Out of 12 crystals of space group P2_1, one with a minimum optical phonon frequency of 97.83 cm⁻¹ is sought, within 3.00 cm⁻¹. Each candidate is calculated in turn with MACE-MPA-0 in MACE 0.3.16. Previous calculations provide the volume per atom for all candidates:

\begin{tabular}{lr}
\hline
candidate & volume per atom (Å³) \\
\hline
Al2CoNi & 12.144 \\
Al2CuPt & 14.113 \\
CrFeSiGe & 12.452 \\
Al2NiPt & 13.643 \\
CoPdSiGe & 13.536 \\
CoPtSiGe & 14.036 \\
CsSbH2O4 & 18.712 \\
FePtSiGe & 13.990 \\
CoNiSiGe & 11.740 \\
Al2GaAsN2 & 14.132 \\
Ge4SnPb & 27.931 \\
Al2CoPt & 13.479 \\
\hline
\end{tabular}

Earlier results for crystals of space group P2_1 show that those with a larger volume per atom mostly have a lower minimum optical phonon frequency. This guides the choice of the next candidate.

1. CoPtSiGe is calculated first. The result is 73.80 cm⁻¹.
2. The value lies below the target, so the next candidate needs a smaller volume per atom. CoNiSiGe, with 11.740 Å³, gives 129.31 cm⁻¹.
3. Joining the last two results by a straight line suggests a volume per atom of about 13.042 Å³. Al2CoPt, at 13.479 Å³, is the nearest remaining candidate and gives 97.25 cm⁻¹.

This crystal meets the target, which ends the search after three runs.